This search determines the biaxial strain in the (001) plane that gives TiTaRe2 (P2/m) a volume per atom of 15.20 Å³ within 0.01 Å³. Each run is a PET-OMAD-S calculation in UPET 0.3.1. Only the following settings can be computed: -1.5, -1, -0.5 and 0 %.

The initial run is at 0 %. It gives 15.35 Å³. The value so far is too high. Since stretching a crystal usually gives it more volume, the next setting is -1 %, which gives 15.23 Å³. Continuing in the same direction, the next run is at -1.5 % and yields 15.18 Å³. The target of 15.20 Å³ lies between the results for the neighbouring settings -1.5 % and -1 %. Neither result is within the tolerance, so the search ends without a match. The closest is -1.5 % at 15.18 Å³, and linear interpolation places the target near -1.30 %.